# LiO (P6_3/mmc): pressure required for a target mean nearest-neighbour distance

At what pressure does the mean nearest-neighbour distance of LiO (P6_3/mmc) come to 1.7613 Å, within 0.0010 Å? This is settled by calculations with PBEsol in Quantum ESPRESSO. No settings other than 0, 1.5, 3, 4.5 and 6 GPa were accessible to the calculations.

The search starts at 0 GPa, which gives 1.7871 Å. It is known that pressure usually brings the atoms closer together. As the current value is too high, the next run uses 3 GPa and gives 1.7734 Å. A linear estimate from the last two runs puts the target near 5.6 GPa. The closest setting available is 6 GPa, which gives 1.7614 Å. The result meets the target of 1.7613 Å within the tolerance, so the search stops here.